At which biaxial strain in the (001) plane does the mean nearest-neighbour distance of SrCaTi2O6 (P4mm) reach 2.0778 Å, to within 0.0060 Å? Calculations with MACE-MPA-0 in MACE answer this. Calculations are limited to -3, -1.5, 0, +1.5 and +3 %.

First run at +3 %: the result is 2.0898 Å.
0 % is tried next because the value so far is too high and stretching a crystal usually moves its atoms apart. The result is 2.0358 Å.
With the target between the results at 0 % and +3 %, the run at +1.5 % comes next and gives 2.0616 Å.
The search ends without a match. +1.5 % and +3 % are neighbours among the available settings, and their results bracket 2.0778 Å, yet both fall outside the tolerance. The closer one is +3 %, with 2.0898 Å. Linear interpolation puts the target at about +2.4 %.